The question is this. At which biaxial strain in the (001) plane does the minimum direct gap of InBN2 (P-4m2) reach 1.01 eV, within 0.01 eV? Calculations with r2SCAN in VASP 6.6.1 will answer it. Runs are possible at -3, -2, -1 and 0 %, and at no other setting.

We begin at 0 %. The result is 1.12 eV. The value from the first run is too high. That run used the outermost setting, so nothing lies further in that direction. We therefore turn to -1 %, and obtain 1.09 eV. A straight line through the two latest results suggests about -3.7 %. Since -3 % is the nearest setting, we run there. It gives 1.01 eV. This lies within the tolerance of the target, so the search ends.